There are 11 crystals that contain zirconium to choose from, and the one wanted has a volume per atom of 14.039 Å³, to within 0.300 Å³. Its volume per atom is found by calculations with PET-OMat-S in UPET, done for one candidate after another. The table below lists the known mean atomic mass for each of the candidates.

```
candidate   structure  mean atomic mass (u)
Zr2CrB2        P4/mbm                 51.21
ZrTi            P-3m1                 69.55
CeZr3O8          Amm2                 45.15
ZrNb3Mo2C3       P3m1                 66.43
Zr3SnO8           R-3                 43.36
ZrNb2MoN4        P3m1                 53.63
ZrTaSi4          F222                 64.09
ZrHfCr2N4        P2/m                 53.72
Zr2VCo3Si3       Amm2                 54.94
ZrRu        CsCl type                 96.15
Zr2Fe          I4/mcm                 79.43
```

Among crystals that contain zirconium, a higher mean atomic mass has mostly been found together with a larger volume per atom in earlier results, so this helped decide which candidate to try next. The first calculation is for CeZr3O8 and gives 12.070 Å³. This is too low, so the next candidate has a higher mean atomic mass: Zr2VCo3Si3, with 54.94 u. It gives 13.899 Å³. This is within the tolerance of the target, so this crystal is the one that was looked for.